**Finding the pressure that gives Cs2CaSnBr6 (P4/mmm) a chosen lattice parameter a**

In this search, the setting that changes is the pressure, and the goal is a lattice parameter a of 5.80 Å for Cs2CaSnBr6 (P4/mmm), within 0.01 Å. All runs use PBE in GPAW. Only the following settings can be computed: 0, 0.5, 1 and 2 GPa.

The first run, at 0 GPa, gives 5.85 Å.

It is known that pressure usually shortens the lattice parameters. Because the result obtained so far is too high, the next run uses 0.5 GPa, and it yields 5.80 Å.

With this, the target of 5.80 Å is met within the tolerance, and no further runs are needed.